Finding the pressure that gives TaNbC2 (P-6m2) a chosen lattice parameter a

For TaNbC2 (P-6m2), we need the pressure at which its lattice parameter a comes to 3.087 Å within 0.003 Å. We find it with r2SCAN runs in GPAW. Only the settings 0, 5, 10 and 20 GPa are available for runs.

At 0 GPa, the first result is 3.101 Å. The value so far is too high. Since pressure usually shortens the lattice parameters, the next run uses 5 GPa, which gives 3.085 Å. The target of 3.087 Å is thus met within the tolerance after two runs.